Question: which strain along [001] under uniaxial stress brings the volume per atom of TiSi2 (Fddd) to 14.07 Å³, within 0.01 Å³? Method: PBE in VASP 6.6.1. Calculations can be run at -3, -2, -1 and 0 % and at no other settings.

The first calculation is done at 0 %. It gives 14.17 Å³.

The last result was too high. The choice of the next setting follows from the fact that stretching a crystal usually gives it more volume. That setting is -1 %. It yields 14.07 Å³. The result of 14.07 Å³ at -1 % meets the target of 14.07 Å³. In total the search needed two runs.